# Searching among crystals of two elements for a target Grüneisen parameter

Which of 11 crystals of two elements has a Grüneisen parameter of 1.2, within 0.1? To answer this, the Grüneisen parameter was calculated one candidate at a time using PBEsol in VASP. The table below gives the bulk modulus for each candidate, taken from earlier calculations.

```
candidate	bulk modulus (GPa)
Nb7Au (Im-3m)	194.9
AlCl3 (R-3c)	41.8
TiBe (CsCl type)	130.7
VAs (NiAs type)	158.1
In2Ru (Fddd)	133.7
AuPt (P4/mmm)	227.7
GeO2 (I-42d)	26.5
BaSr (CsCl type)	10.6
BeCu (CsCl type)	155.3
InPt3 (Cu3Au type)	229.4
Ru2P (antifluorite)	270.7
```

For crystals of two elements, earlier results indicate that a higher bulk modulus usually goes together with a larger Grüneisen parameter. This helped in deciding which candidate to try. Starting with Ru2P, the Grüneisen parameter comes out as 2.0. This is too high, so the next candidate should have a lower bulk modulus: Nb7Au, with a bulk modulus of 194.9 GPa, which gives 1.9. Since the result is too high, I chose a crystal with a lower bulk modulus next, namely In2Ru (133.7 GPa), and it gives 2.2. This does not fit the rule of thumb, since the result for In2Ru is further from the target, which means that more than the bulk modulus is involved, and the search continues. Because the last result is too high, GeO2 was taken next, as its bulk modulus of 26.5 GPa is lower, and the calculation gives 0.2. Because the last result is too low, TiBe was taken next, as its bulk modulus of 130.7 GPa is higher, and the calculation gives 1.1. Since this result lies within the tolerance, this crystal is the one being looked for, and the search was complete after five runs.